Target: a band gap of 2.05 eV ± 0.02 eV for AlAgO2 (P6_3/mmc). Setting varied: biaxial strain in the (11-20) plane. Method: r2SCAN, run in the unnamed plane-wave code. The accessible settings are limited to -1.5, -0.75, 0, +0.75 and +1.5 %.

The first run, at 0 %, gives 1.90 eV. Too low. With one run the direction is unknown, so a second run is made at +0.75 %. It gives 1.82 eV. A linear estimate from the last two runs gives about -1.41 %. The next run uses the nearest setting, -1.5 %, and gives 2.04 eV. That is within the tolerance. The search stops here, after three runs.